**A target mean nearest-neighbour distance among crystals of space group Pmm2**

One at a time, 15 crystals of space group Pmm2 are calculated with r2SCAN in VASP 6.6.1 until one has a mean nearest-neighbour distance of 2.4400 Å, within 0.0400 Å.

The table lists the mean atomic mass of each candidate, which is already known.

| candidate | mean atomic mass (u) |
|---|---|
| Ti3WSi2Ge2 | 66 |
| CsSnIBrCl | 99 |
| Na2PC2N | 19 |
| MgCoPI | 60 |
| SiGeSn | 73 |
| W3MoO12 | 52 |
| CuAgPdSn | 99 |
| ZnCdSnO3 | 57 |
| GaAl3N4 | 26 |
| CaMgAsCl | 44 |
| Zn3Pt3Sn2 | 127 |
| Nb3AlCN3 | 45 |
| Na4P3C4N | 21 |
| LiNb2AlO6 | 32 |
| TaNbSe5 | 96 |

For crystals of space group Pmm2, earlier results link a higher mean atomic mass with a larger mean nearest-neighbour distance in most cases. That trend steers the choice of candidate. Starting with GaAl3N4, the result is 1.8948 Å. Below the target, so the search moves to a higher mean atomic mass. Ti3WSi2Ge2, with 66 u, gives 2.6347 Å. Linear estimate from the last two results: a mean atomic mass of about 55 u. The closest remaining candidate is ZnCdSnO3, at 57 u. It gives 2.0202 Å. On a linear estimate the target needs a mean atomic mass of about 63 u. Among the remaining candidates, MgCoPI is closest at 60 u. Its result is 2.4314 Å. That result meets the target of 2.4400 Å, and the search stops after four runs.